The volume per atom of 13 crystals that contain germanium is calculated one by one with TPSS (VASP 6.6.1) until one reaches 10.946 Å³ within 0.600 Å³.

Mean atomic mass is available for every candidate:

\begin{tabular}{lrr}
\hline
candidate & structure & mean atomic mass (u) \\
\hline
Ge3N4 & Fd-3m & 39.13 \\
ZrHfSiGe & Pm & 92.61 \\
Ge2SeS & R-3m & 64.07 \\
Si3Ge9Sn4 & Cm & 75.80 \\
Al3Ge2 & P4/mbm & 45.24 \\
Cs2GeCl6 & Fm-3m & 61.24 \\
GeSnO4 & Cmmm & 42.56 \\
Si2Ge2SnC & Imm2 & 55.36 \\
HfGeO4 & Cmmm & 52.52 \\
Ge3C & P-3m1 & 57.48 \\
LaGe2 & I4\_1/amd & 94.72 \\
CaRu2Ge2 & I4/mmm & 77.50 \\
Si4GeSn3 & P2 & 67.64 \\
\hline
\end{tabular}

The choice of candidates relies on earlier results for crystals that contain germanium, in which a higher mean atomic mass has mostly come with a larger volume per atom.

First candidate: CaRu2Ge2. Volume per atom: 18.174 Å³. Too high, so the search moves to a lower mean atomic mass. Ge3C, with 57.48 u, gives 18.180 Å³. Away from the target with Ge3C, contrary to what mean atomic mass suggested. Continuing the search. To bring the value down, you take Ge3N4, with a lower mean atomic mass (39.13 u), and obtain 10.341 Å³. Linear estimate puts the mean atomic mass at about 40.55 u, so GeSnO4 (42.56 u) is next. It gives 11.040 Å³. That meets the target of 10.946 Å³, so this crystal is the one looked for. Stopped after four runs.